Using GPAW 26.7.0 with local orbitals with PBEsol, we search for the biaxial strain in the (001) plane at which the maximum atomic spin moment of TiMoTe4 (P4/mmm) equals 1.139 μB to within 0.009 μB. Keep in mind that runs are possible at -1.5, -0.75, 0, +0.75 and +1.5 % and at no other settings.

A first run at 0 % gives a value of 1.188 μB. Since the result is too high and one run does not show which way to move, a second run follows at +0.75 %. It yields 1.217 μB.

By a linear estimate through the last two runs, the target lies near -1.27 %. The run at -1.5 %, the nearest available setting, gives 1.073 μB. A linear estimate from the last two runs points to about -0.47 %. The nearest setting we can use is -0.75 %, and it gives 1.144 μB. This value is close enough to the target, so the search is finished.

Let us collect the runs from this section in one table, keeping the order in which they were done.

```
strain (%)  max. spin moment of an atom (μB)
0                                      1.188
0.75                                   1.217
-1.5                                   1.073
-0.75                                  1.144
```